## Locating a given volume per atom among crystals of two elements

This record addresses the following question: which of 11 crystals of two elements has a volume per atom of 22.2 Å³, within 0.5 Å³? The volume per atom is calculated for one candidate at a time with AM05 in GPAW. The following table gives the known mean atomic mass for all candidates.

```
candidate,mean atomic mass (u)
RuB2 (Pmmn),41
TaRu (CsCl type),141
CuO (CsCl type),40
AlO (CsCl type),21
GaP (wurtzite),50
TiSe2 (CdI2 type),69
TiSe (CsCl type),63
ZrB2 (P6/mmm),38
MoP (WC type),63
MoSe2 (P6_3/mmc),85
CdSe (wurtzite),96
```

In earlier results for crystals of two elements, the volume per atom was mostly larger when the mean atomic mass was higher. This tendency is used to select among the candidates.

The first candidate is RuB2, with a volume per atom of 8.8 Å³.

This result is too low. A crystal with a higher mean atomic mass is therefore next. This is CdSe, with a mean atomic mass of 96 u. It gives 28.4 Å³.

A linear estimate from the last two results places the target near a mean atomic mass of 79 u. The closest remaining candidate is MoSe2, at 85 u, which yields 22.5 Å³.

This value lies within the tolerance, which identifies the crystal sought. The search stops after three runs.